Here, r2SCAN calculations in the unnamed code locate the share of Sn replaced by Ge that gives ScAuSn (half-Heusler) a lattice parameter a of 6.4706 Å to within 0.0100 Å. Only the settings 0, 25, 50, 75 and 100 % are available for this search.

The initial setting is 100 %, and the result is 6.2346 Å. The first result, from a setting at the end of the range, lies below the target. The remaining settings all lie on one side, and the search picks 50 % from them. This run returns 6.3534 Å. By a linear estimate from the last two runs, the target lies at about 1 %. At the nearest setting, 0 %, the result is 6.4643 Å. This meets the target of 6.4706 Å within the tolerance, so no further run follows.